Task: find which of 10 crystals that contain yttrium has a minimum direct gap of 2.6 eV, within 0.1 eV. Minimum direct gap is calculated one candidate at a time with r2SCAN in GPAW. Earlier calculations give the formation energy for each candidate:

| candidate | formation energy (eV/atom) |
|---|---|
| YTlSe2 (I4/mcm) | -1.37 |
| LaYSc2O6 (R32) | -3.79 |
| Y2O3 (Pbcn) | -3.84 |
| YInCd2O5 (P6_3/mmc) | -2.09 |
| Y2Se3 (R-3c) | -2.19 |
| La2YTaO7 (Cmmm) | -3.58 |
| LuYSc2O6 (R32) | -3.73 |
| LaLuY2O6 (Cm) | -3.76 |
| YSc4AlN6 (Cm) | -1.89 |
| YScAlN3 (Cm) | -1.67 |

Earlier results for crystals that contain yttrium mostly pair a higher formation energy with a smaller minimum direct gap. The next candidate is chosen on that basis.

First run: LuYSc2O6, giving 4.2 eV. The value is too high. Y2Se3, whose formation energy is higher at -2.19 eV/atom, gives 2.6 eV. The target is met within the tolerance, and this crystal ends the search.